I am looking for a crystal among 12 films with (010) faces whose ionisation energy is 7.434 eV, within 0.100 eV. Each candidate is calculated in turn with LDA in GPAW. Structural relaxation was done beforehand with PBE.

Earlier calculations already give the band gap for every candidate. These values are collected in the following table.

```
candidate	crystal structure	film	band gap (eV)
ScAlGaN3(010)	Imm2	6.6 Å	1.816
Zn2Hg3Te4Se(010)	Cm	9.0 Å	0.834
ZrO2(010)	–	10 Å, O at the surface	3.043
HfO2(010)	Pca2_1	15.2 Å	3.437
AlGa2As2P(010)	Imm2	18.0 Å	0.926
Ge2N2O(010)	Cmc2_1	11.7 Å	1.679
Pb2O3(010)	P2_1/c	5.8 Å	1.203
ScInS3(010)	Cm	7.6 Å	1.297
ZnCdHgTe3(010)	Imm2	4.6 Å	1.493
AlGa3AsP3(010)	Cm	7.9 Å	1.189
SiGe(010)	Amm2	13.9 Å, H-capped	0.758
Al4As3F3(010)	Cm	7.9 Å	1.763
```

For films with (010) faces, those whose band gap is larger have mostly had an ionisation energy that is higher as well, according to earlier results. That guides which candidate comes next. The first candidate is Ge2N2O(010), and its ionisation energy comes out as 6.939 eV. The value falls short, so I move to ScAlGaN3(010), where the band gap is larger (1.816 eV). It gives 4.863 eV. ScAlGaN3(010) does not follow the rule of thumb: its result moved away from the target. So band gap is not the whole story. The search goes on. Since the value is too low, a larger band gap is needed. HfO2(010) has 3.437 eV and gives 7.399 eV. The search is complete after three runs, since this crystal is the one that was looked for.